The aim is to find the thickness of a film with (100) faces at which the surface energy of WO2 (rutile) reaches 1.49 J/m², to within 0.01 J/m². This is determined from calculations with PBE in Quantum ESPRESSO 7.5. Runs can be carried out at 5, 7.5, 10 and 12.5 Å, and nowhere in between.

The initial calculation, at 5 Å, returns 1.69 J/m². With the first result too high at an end of the range, only one side of the settings was left to try. Setting 10 Å came next and yielded 1.51 J/m². This moved towards the target but fell short. A run further on, at 12.5 Å, gives 1.49 J/m². As this is within the tolerance around the target, the search ends.

Each calculation mentioned above appears in the following table, ordered as it was run.

```
thickness (Å)  surface energy (J/m²)
5                               1.69
10                              1.51
12.5                            1.49
```